The following question is considered: which of 9 crystals that contain scandium has an effective hole mass of 0.48 mₑ, within 0.02 mₑ? The effective hole mass is obtained with PBE in VASP 6.6.1, one candidate after another. Prior to these calculations, the structures had been relaxed with PBEsol. Earlier calculations provide the band gap for every candidate. These values are collected in the following table.

| candidate | structure | band gap (eV) |
|---|---|---|
| Y2ScInN4 | C2/m | 0.915 |
| Y4Sc2GaInN8 | Cm | 0.789 |
| Sc2InN3 | P-3m1 | 1.020 |
| YScO3 | P3m1 | 3.693 |
| Sc3Ga2InN6 | Cm | 1.270 |
| Sc4InN5 | C2/m | 0.730 |
| YScAlN3 | I4mm | 0.361 |
| Y2ScGaN4 | C2/m | 0.624 |
| YScTaNbO8 | P2 | 3.688 |

The choice is guided by a trend seen in earlier results for crystals that contain scandium: among them, a larger band gap mostly goes with a larger effective hole mass. The first candidate is Sc4InN5, for which an effective hole mass of 0.52 mₑ is obtained. To lower the result, a crystal with a smaller band gap is required, and Y2ScGaN4, with 0.624 eV, is selected. It gives 0.49 mₑ. With this, the crystal that was sought has been found.